Searching among crystals that contain tantalum for a given formation energy

We look for a formation energy of −0.58 eV/atom, within 0.10 eV/atom, among 13 crystals that contain tantalum. The candidates are calculated one after the other with r2SCAN, run in VASP 6.6.1.

Earlier calculations provide a useful starting point. The table lists the volume per atom of every candidate.

| candidate | volume per atom (Å³) |
|---|---|
| Ta3Nb3B4C2 (P-3m1) | 11.814 |
| TaVCN (P-6m2) | 11.604 |
| HfTaIr6 (Fm-3m) | 15.082 |
| TaMo2 (Fmmm) | 16.393 |
| TaCu (R-3m) | 15.370 |
| TaPdGe (P4/nmm) | 16.865 |
| ScTaO4 (P2/c) | 11.727 |
| TaSn2BiO6 (R-3) | 14.741 |
| TiTaSi4 (F222) | 14.216 |
| TaRu3W4 (P4/mmm) | 15.378 |
| TaNb2Ge6 (C222) | 16.098 |
| TaWMo2N4 (Pmm2) | 10.336 |
| TaNb3O8 (Cmmm) | 11.826 |

For crystals that contain tantalum, earlier results suggest a pattern. Where the volume per atom is larger, the formation energy is mostly higher as well. We let this guide the search.

1. Our first calculation is for TaVCN. The formation energy is −0.83 eV/atom.
2. The value is below the target. We therefore choose TaNb3O8, which has a larger volume per atom of 11.826 Å³, and obtain −2.83 eV/atom.
3. The result for TaNb3O8 moved away from the target, against the rule of thumb. So the volume per atom is not all that matters. The search goes on. We are below the target, so the next crystal should have a larger volume per atom. TaNb2Ge6 fits, with 16.098 Å³, and gives −0.29 eV/atom.
4. A straight line through the last two results puts the target at a volume per atom of about 15.610 Å³. Of the crystals left, TaRu3W4 comes nearest, with 15.378 Å³. It gives 0.09 eV/atom.
5. This is a setback. TaRu3W4 lands further from the target, contrary to the rule of thumb, which shows that the volume per atom is not the only factor. We keep searching. We are above the target, so the next crystal should have a smaller volume per atom. TiTaSi4 fits, with 14.216 Å³, and gives −0.49 eV/atom.

This crystal meets the target of −0.58 eV/atom. The search took five runs.